### Matching a required mean nearest-neighbour distance within crystals that contain indium

The task is to find, among 8 crystals that contain indium, one whose mean nearest-neighbour distance equals 2.610 Å within 0.020 Å. Each candidate is calculated in turn with SevenNet 0.13.0 at the SevenNet-l3i5 level.

Known values of the mean atomic mass are given for all candidates in the following table.

```
candidate      structure  mean atomic mass (u)
In3Ni2Cu3Pd4        P3m1                    90
InCuAg2             Pmm2                    99
GaIn5Sb4AsP           Cm                   103
YIn3          Cu3Au type                   108
Ga3In2As5             C2                    81
InGeSbS4           I-4m2                    62
Zr3InN4            Pm-3m                    56
Zn2GaIn3O8            Cm                    48
```

Among crystals that contain indium, those with a higher mean atomic mass have mostly been found to have a larger mean nearest-neighbour distance as well. The choice is guided accordingly.

The first crystal calculated is Ga3In2As5, with a mean nearest-neighbour distance of 2.532 Å.

Since the result is too low, a higher mean atomic mass is required. The candidate In3Ni2Cu3Pd4 (90 u) gives 2.606 Å.

The target, 2.610 Å, is met by this crystal, which is therefore the one sought.